**Which of the crystals of three elements has the wanted minimum direct gap?**

This example searches among 12 crystals of three elements. The goal is a minimum direct gap of 1.029 eV, within 0.200 eV. Each run calculates one candidate with PBEsol0 in VASP. The atomic positions and cells had already been relaxed with PBEsol.

The mean atomic mass is known in advance for each crystal. Here are the values.

| candidate | structure | mean atomic mass (u) |
|---|---|---|
| NaAgSe | P4/nmm | 69.94 |
| LaYO3 | P3m1 | 55.16 |
| Ga4InN5 | I-4 | 46.37 |
| ZnHg2Te3 | I-4m2 | 141.56 |
| KNaSe | P4/nmm | 47.02 |
| MgTiO3 | R-3 | 24.03 |
| Cd3Te2Se | Imm2 | 111.90 |
| Cd4TeS3 | P-4m2 | 84.18 |
| Y3ReO8 | Cmcm | 48.41 |
| HfNiSn | half-Heusler | 118.63 |
| SiGeSn2 | R3m | 84.53 |
| Y2GaN3 | I4/mmm | 48.26 |

Among crystals of three elements, a higher mean atomic mass mostly goes with a smaller minimum direct gap. This is known from earlier results, and it guides our choice.

Start with HfNiSn. Its minimum direct gap is 2.128 eV. This is too high. So we pick a crystal with a higher mean atomic mass: ZnHg2Te3, with 141.56 u. It gives 1.064 eV. So this is the crystal we wanted. The search took two runs.